The task is to find which of 8 crystals of space group P6_122 comes to a density of 5.1 g/cm³, allowing 0.1 g/cm³. The candidates are calculated with PBE in the unnamed code, one at a time.

The table below lists the known mean atomic mass for each of the candidates.

```
candidate  mean atomic mass (u)
Sn                        118.7
C                          12.0
Pd                        106.4
Si                         28.1
ZnO                        40.7
P                          31.0
BP                         20.9
Ge                         72.6
```

The choice of candidates was guided by a trend seen in earlier results for crystals of space group P6_122: those with a higher mean atomic mass mostly have a higher density. The search starts with BP, which gives 1.9 g/cm³. The result lies below the target, so Ge is tried next, as its mean atomic mass is higher (72.6 u). It gives 5.1 g/cm³. Since this lies within the tolerance, this crystal is the one being searched for.